## Finding the share of K replaced by Na that gives KCuMoN2 (P-4m2) a chosen density

The aim here is a density of 4.762 g/cm³ for KCuMoN2 (P-4m2), to within 0.010 g/cm³, by adjusting the share of K replaced by Na. Each trial is a calculation with PET-OMAD-S in UPET. It helps to keep in mind that the calculations cover just 0, 25, 50, 75 and 100 %, and nothing beyond these settings.

A first calculation at 100 % yields 4.848 g/cm³.

The first run already used a setting at one end of the available range, and its result came out too high. That leaves only settings on one side to try, so the next run uses 50 %. It gives 4.692 g/cm³.

Following a straight line through the latest two runs leads to roughly 72 %. At 75 %, the closest setting, the value is 4.760 g/cm³.

That result lies within the tolerance, and the search ends here, after three runs.